### Biaxial strain in the (001) plane needed for a given volume per atom in Co3SnC (Pm-3m)

For Co3SnC (Pm-3m), the biaxial strain in the (001) plane is sought at which the volume per atom comes to 11.785 Å³ (within 0.030 Å³). The runs use PBE in GPAW. The accessible settings are limited to -2.4, -1.2, 0, +1.2 and +2.4 %.

A first run at 0 % yields 11.405 Å³. The result so far is too low. As stretching a crystal usually gives it more volume, the search moves to +1.2 %, which yields 11.583 Å³. By a straight line through the last two points, the target lies at about +2.6 %. +2.4 % is nearest and gives 11.766 Å³. The target 11.785 Å³ is met within the tolerance, and the search ends.